Locating a desired formation energy among crystals that contain tellurium

To find a crystal among 9 crystals that contain tellurium with a formation energy of -0.4834 eV/atom to within 0.0100 eV/atom, sequential PBE+D3 calculations were carried out in SIESTA 5.4.2.

The following table lists the candidates together with their volume per atom, taken from earlier calculations.

```
candidate,volume per atom (Å³)
BiSbTe2Se (P2/m),31.71
Cd4TeSe3 (P-43m),29.73
BiSbTe3 (R3m),34.20
MgZn2PbTe4 (P-4m2),33.78
BiSbTe3 (P2/m),34.55
K2Ag2TeSe (P4mm),28.31
MgCdHgTe3 (C222),33.96
Zn3Cd5Te8 (Cm),32.71
Zn3Te2Se (Cmc2_1),27.24
```

Previous results on crystals that contain tellurium showed the volume per atom and the formation energy mostly rising together, those with a larger volume per atom having a higher formation energy. This guided the search. The calculation for BiSbTe3 (R3m), the first candidate, yielded -0.1956 eV/atom. As the result was too high, Cd4TeSe3 followed, with a smaller volume per atom of 29.73 Å³. It gave -0.4822 eV/atom. The result met the target of -0.4834 eV/atom within the tolerance, and this crystal was taken as the one sought.